Using HSEsol in VASP, I calculated the minimum direct gap for one candidate at a time, to find which of 13 crystals of space group P-4m2 reaches 2.8 eV within 0.1 eV. The calculations used crystal structures that had previously been relaxed with PBE. Below is the mean atomic mass of every candidate, which did not need to be calculated:

| candidate | mean atomic mass (u) |
|---|---|
| Al2GaInN4 | 36.82 |
| AlInP2 | 50.94 |
| InBP2 | 46.89 |
| Hf3TiSe8 | 101.26 |
| Al2SbP | 51.67 |
| MgSnN2 | 42.76 |
| Ga2SbP | 73.05 |
| ZnCdO2 | 52.45 |
| ZrHfO4 | 55.62 |
| ZnSnN2 | 53.03 |
| SiGe2Sn | 73.01 |
| Si5Ge6Sn | 57.91 |
| HfGeO4 | 52.52 |

The search was guided by a trend seen in earlier results for crystals of space group P-4m2, namely that a higher mean atomic mass mostly comes with a smaller minimum direct gap.

For Al2SbP, the first candidate, the result was 1.2 eV. That is too low, so I took a crystal with a lower mean atomic mass next: Al2GaInN4, with a mean atomic mass of 36.82 u. It gave 2.8 eV. The target is met by Al2GaInN4, at 2.8 eV, after two runs in all.